## Screening crystals of space group I4_1/amd by volume per atom

Which of these 12 crystals of space group I4_1/amd has a volume per atom of 18.57 Å³, give or take 0.50 Å³? We work through them one by one with PBEsol runs in the unnamed plane-wave code. We already have the mean atomic mass for all candidates, listed here:

| candidate | mean atomic mass (u) |
|---|---|
| Zr | 91.22 |
| Mo | 95.95 |
| As2Te | 92.48 |
| ScAlN2 | 24.99 |
| As | 74.92 |
| CaSi2 | 32.08 |
| Tl | 204.38 |
| C | 12.01 |
| Al | 26.98 |
| Se | 78.97 |
| Au | 196.97 |
| Cd | 112.41 |

For crystals of space group I4_1/amd, past results show mean atomic mass and volume per atom mostly rising together: a higher mean atomic mass, a larger volume per atom. That steers the search.

First candidate: C, with a volume per atom of 5.61 Å³. Too low, so we chose Cd, with a higher mean atomic mass of 112.41 u. It gives 23.54 Å³. Going by a linear estimate, the target sits at a mean atomic mass of about 84.58 u. We ran Se (78.97 u), the closest left, and got 21.54 Å³. A straight line through the last two results puts the target at a mean atomic mass of about 29.31 u. Of those left, Al (26.98 u) is closest, and it gives 18.78 Å³. So this crystal is the one the search was after. Done after four runs.